**Selecting from crystals with the Heusler structure by mean nearest-neighbour distance**

This entry identifies which of 12 crystals with the Heusler structure has a mean nearest-neighbour distance of 2.5813 Å, within 0.0200 Å. It calculates the mean nearest-neighbour distance for one candidate at a time with SCAN in VASP 6.6.1. The table below gives the known mean atomic mass for all candidates.

| candidate | mean atomic mass (u) |
|---|---|
| Ni2SiGe | 54.5 |
| CdCo2Ge | 75.7 |
| ScNi2Sn | 70.3 |
| Ti2MnOs | 85.2 |
| LiAg2Sn | 85.3 |
| Al2NiAg | 55.1 |
| LiCo2Ge | 49.4 |
| MgSc2Tl | 79.6 |
| AlGaCo2 | 53.6 |
| VGaFe2 | 58.1 |
| LiZrPt2 | 122.1 |
| Ni2AgSn | 86.0 |

In earlier results for crystals with the Heusler structure, the mean nearest-neighbour distance is mostly larger when the mean atomic mass is higher. The candidates are chosen with this in mind.

The first result, for LiAg2Sn, is 2.8518 Å.

The result exceeds the target. The search moves to a lower mean atomic mass and takes Al2NiAg (55.1 u), which gives 2.6006 Å.

After two runs, Al2NiAg reaches the target with a value of 2.6006 Å.